**Dependence of the maximum gap near the Fermi level of BaWO4 (I4_1/a) on share of O replaced by Se**

For BaWO4 (I4_1/a), we seek the share of O replaced by Se giving a maximum gap near the Fermi level of 4.271 eV, with a tolerance of 0.004 eV, from HSE06 calculations carried out in the unnamed code. Calculations are available only at 0, 3.12, 6.25 and 12.5 %.

At 0 %, the first calculation yields 6.420 eV.

Because the first run, at the end of the range, produced a value above the target, the search continued on the only side left. The run at 6.25 % gave 4.283 eV.

The direction was correct but the step too small. The run at 12.5 %, beyond the last one, yields 4.273 eV.

The result meets the target of 4.271 eV within the tolerance, ending the search after three runs.